**Screening crystals of space group P31m that contain sulfur for a target lattice parameter a**

Target: a lattice parameter a of 7.34 Å, within 0.03 Å, among 10 crystals of space group P31m that contain sulfur. Each candidate is calculated with r2SCAN in VASP, one after the other. Each candidate's mean atomic mass is available in advance and appears in the table below.

```
candidate,mean atomic mass (u)
Zn6Cd6Te2SeS9,70.39
MgZn3Cd2S6,53.14
Cd3Te2S,104.08
Cd6TeS5,80.20
Mg5Cd6HgTe6S6,81.44
Hg6TeS5,124.29
Zn6Cd6TeSe2S9,68.37
ZnBe5Cd3Hg3S12,59.76
Zn6TeS5,56.68
Cd12TeSe2S9,80.13
```

The choice of candidate follows a trend from earlier results for crystals of space group P31m that contain sulfur: where the mean atomic mass is higher, the lattice parameter a is mostly larger as well. For Cd3Te2S, the first candidate, the result is 7.74 Å. To lower the result, the search moves to a lower mean atomic mass, choosing Cd12TeSe2S9 (80.13 u). Its result is 7.33 Å. The value meets the target 7.34 Å within the tolerance, so this crystal is the result of the search.